Screening crystals of space group P3m1 for a target maximum zone-centre phonon frequency without LO shift

Among 9 crystals of space group P3m1, the one with a maximum zone-centre phonon frequency without LO shift of 311.51 cm⁻¹, within 9.00 cm⁻¹, was sought by calculating one candidate after another with r2SCAN in the unnamed plane-wave code.

For each candidate, the mean nearest-neighbour distance is already known from previous calculations and is shown below.

```
candidate	mean nearest-neighbour distance (Å)
Cd3HgS4	2.55
ZrNbSi	2.57
Mg2Cd2TeSe3	2.63
InCuAuSb	2.68
Al2In4As5P	2.52
Si3Ge9Sn4	2.47
InCuAuSn	2.68
Zr2HfC2N	2.30
In6As5P	2.62
```

The choice of candidates was guided by a trend seen earlier for crystals of space group P3m1: where the mean nearest-neighbour distance is larger, the maximum zone-centre phonon frequency without LO shift is mostly lower.

1. Starting with InCuAuSb, the calculation yields 199.94 cm⁻¹.
2. The value is too low, which points to a crystal with a smaller mean nearest-neighbour distance, and ZrNbSi, whose mean nearest-neighbour distance is 2.57 Å, yields 402.26 cm⁻¹.
3. Drawing a straight line through the last two points gives a mean nearest-neighbour distance of roughly 2.62 Å for the target, and the nearest remaining candidate, In6As5P (2.62 Å), yields 315.78 cm⁻¹.

The value is close enough to 311.51 cm⁻¹ to identify this crystal as the one sought, after three runs.